### Finding the share of Zn replaced by Cd that gives Zn2SeS (Pmn2_1) a wanted density

At which share of Zn replaced by Cd does the density of Zn2SeS (Pmn2_1) reach 4.975 g/cm³, within 0.030 g/cm³? This is answered with Stillinger-Weber calculations in LAMMPS 22 Jul 2025. Only the following settings can be run: 0, 25, 50, 75 and 100 %.

Run 1 is at 50 %. It gives 5.059 g/cm³.
Too high. One run alone does not tell which way to move, so a second run follows at 100 %, giving 5.316 g/cm³.
A linear estimate through the two latest runs points to about 34 %. Taking the nearest setting, 25 %, we obtain 4.889 g/cm³.
No available setting meets the tolerance. The target 4.975 g/cm³ falls between the results of the neighbouring settings 25 % and 50 %. Of these, 50 % comes closest, at 5.059 g/cm³. Drawing a straight line between the two results, the target would be reached at about 38 %.